Finding the pressure that gives CoIrRu2Si8 (R3m) a wanted mean nearest-neighbour distance

Here we search for the pressure that gives CoIrRu2Si8 (R3m) a mean nearest-neighbour distance of 2.3704 Å, within 0.0030 Å, using PET-MAD-S 1.6 in UPET. Only the settings 0, 3, 6 and 12 GPa are available for runs.

We start at 0 GPa and get 2.3832 Å. The current value is too high. Since pressure usually brings the atoms closer together, we choose 3 GPa, and the result is 2.3688 Å. The result is within the tolerance, so no more runs are needed. The search took two runs. For exactly 2.3704 Å, interpolation between the runs gives about 2.67 GPa.